This page records a search for the biaxial strain in the (0001) plane that gives Si3Ge2Sn (P3m1) a density of 4.193 g/cm³, within 0.007 g/cm³. All runs were made with WC in Quantum ESPRESSO 7.5. No settings other than -0.5, 0, +0.5 and +1 % are accessible for the runs.

The first run is made at 0 %, and 4.175 g/cm³ is obtained.
Because stretching a crystal usually lowers its density, a value that is too low indicates on which side the next setting should lie. The setting -0.5 % was taken and yielded 4.208 g/cm³.
Since no setting lies between -0.5 % and 0 %, and neither of their results is within the tolerance of the target, the search stops here. The target of 4.193 g/cm³ is bracketed by the two results. The closest result is 4.208 g/cm³, at -0.5 %, and a straight-line estimate gives about -0.27 % for 4.193 g/cm³.